# Matching a target density of MgSiO3 (R-3) through adjustment of the strain along [1-100] under uniaxial stress

The aim is to determine the strain along [1-100] under uniaxial stress at which the density of MgSiO3 (R-3) reaches 3.832 g/cm³ to within 0.004 g/cm³. The question is addressed through calculations with PBEsol in VASP. Runs were possible at -4.5, -3, -1.5 and 0 % only, and the discussion below is confined to these settings.

Beginning at 0 %, the first run returns 3.773 g/cm³.
At -1.5 %, the calculation gives 3.803 g/cm³. This setting was selected because the preceding value was too low and because stretching a crystal usually lowers its density.
Drawing a straight line through the two most recent results, the target would be met at approximately -3.0 %. The calculation is therefore made at -3 %, the nearest available setting, and gives 3.832 g/cm³.
This is sufficiently close to the target value of 3.832 g/cm³, and the search ends here.